Tuning the volume per atom of SnPb4Se2S3 (I4/mmm) through the pressure

The aim is to find the pressure at which SnPb4Se2S3 (I4/mmm) has a volume per atom of 25.876 Å³, to within 0.080 Å³. Each run uses PBEsol in Quantum ESPRESSO 7.5. Calculations are available only at 0, 1, 2 and 4 GPa.

At 2 GPa, the starting point, the result is 25.494 Å³. It is established that pressure lowers the volume per atom. With the value so far too low, the search continues at 0 GPa. The result is 26.349 Å³.

A linear estimate from the last two results puts the target near 1.1 GPa. The closest setting available, 1 GPa, gives 25.905 Å³. This meets the tolerance. The search is complete.